### Searching over the share of Zn replaced by Hg for a chosen density of ZnCdTe2 (I-42d)

At what share of Zn replaced by Hg does ZnCdTe2 (I-42d) get a density of 6.851 g/cm³, within 0.050 g/cm³? Calculations with PBEsol in VASP answer that. Keep in mind that calculations could only be done for 0, 25, 50, 75 and 100 %.

At 25 %, the first calculation comes out at 6.103 g/cm³. The result falls short, but one point can't tell which way to move. At 0 %, the second run gives 5.817 g/cm³. A straight line through the last two runs reaches the target at about 90 %. The nearest available setting is 100 %, which gives 6.848 g/cm³. With that, the target is met within tolerance and no further runs are needed.

All runs in one place, in the order they were done:

| share replaced (%) | density (g/cm³) |
|---|---|
| 25 | 6.103 |
| 0 | 5.817 |
| 100 | 6.848 |